We seek the strain along [11-20] under uniaxial stress at which the mean nearest-neighbour distance of Ni3S2 (R32) equals 2.2092 Å to within 0.0010 Å. The calculations use PET-OMAD-S as implemented in UPET. Runs are limited to -2.4, -1.6, -0.8 and 0 %, and no intermediate settings are available.

The initial calculation at 0 % yields 2.2171 Å.

Physically, stretching a crystal usually moves its atoms apart. As the value so far is too high, the next run was made with -0.8 %, which yields 2.2096 Å. This agrees with the target of 2.2092 Å within the tolerance, and the search ends after two runs.